Which biaxial strain in the (110) plane gives BN (zinc blende) a volume per atom of 5.67 Å³, within 0.01 Å³? Runs with PBEsol in VASP 6.6.1 settle this. Calculations can only be run at the following settings: -3, -2, -1 and 0 %.

A first calculation at -3 % yields 5.57 Å³. The value so far is too low. Since stretching a crystal usually gives it more volume, the next setting to try is -1 %, which gives 5.77 Å³. A straight line through the two latest results meets the target near -2.0 %, so the next run is at -2 %: 5.67 Å³. That lies within the tolerance, and the search is complete after three runs.